### Matching a target linear thermal expansion coefficient at 300 K within crystals of three elements

Using LDA in Quantum ESPRESSO 7.5, we calculate the linear thermal expansion coefficient at 300 K of 11 crystals of three elements one by one until one reaches 14.4 ×10⁻⁶/K within 0.5 ×10⁻⁶/K. Previous calculations supply the Debye temperature for each candidate, listed here.

| candidate | structure | elastic Debye temperature (K) |
|---|---|---|
| Ca2SeS | P4/mmm | 400.6 |
| Al2AsP | P-4m2 | 450.2 |
| AlBP2 | P-4m2 | 712.1 |
| MgCdO2 | P4/mmm | 512.8 |
| LiAlGe | half-Heusler | 502.5 |
| SrCaS2 | P4/mmm | 398.0 |
| ZrCO4 | I4_1/amd | 773.2 |
| Sr4TeS3 | Pm-3m | 299.8 |
| Be2TeSe | P-4m2 | 390.0 |
| NaAgCl2 | P4/mmm | 232.4 |
| SrPb3S4 | Pm-3m | 248.9 |

The choice follows a trend in earlier results for crystals of three elements: a higher Debye temperature usually comes with a smaller linear thermal expansion coefficient at 300 K.

1. Our first calculation, on NaAgCl2, returns 26.5 ×10⁻⁶/K.
2. Too high. The next candidate, MgCdO2, has a higher Debye temperature (512.8 K) and yields 14.8 ×10⁻⁶/K.

It is the crystal the search is after, so no further candidate is checked.